At what biaxial strain in the (001) plane does the maximum zone-centre phonon frequency without LO shift of HgTe (zinc blende) come to 100.35 cm⁻¹? A result within 0.60 cm⁻¹ is accepted, and each run is made with MACE-MPA-0 in MACE 0.3.16. Calculations can be carried out at the following settings only: -4.5, -3, -1.5 and 0 %.

A starting value of 95.93 cm⁻¹ is obtained at 0 %. The value from the first run, made at a limiting setting, is too low. The search is thus confined to one side, and -1.5 % is tried next, giving 100.07 cm⁻¹. The required value, 100.35 cm⁻¹, is reproduced within the tolerance, and the search is concluded.